### The pressure required for a chosen lattice parameter a in VGaGeC (P3m1)

Target: a lattice parameter a of 3.11 Å for VGaGeC (P3m1), give or take 0.01 Å. The setting to find is the pressure. Calculations are done with PET-OMat-S in UPET. The available settings are 0, 1.5, 3 and 4.5 GPa. There are no runs at any other setting.

The first run is at 3 GPa and gives 3.13 Å. Current value: too high. The physics says that pressure usually shortens the lattice parameters, so the next setting is 4.5 GPa, and it yields 3.11 Å. That is close enough to 3.11 Å, within the tolerance, so the search ends after two runs.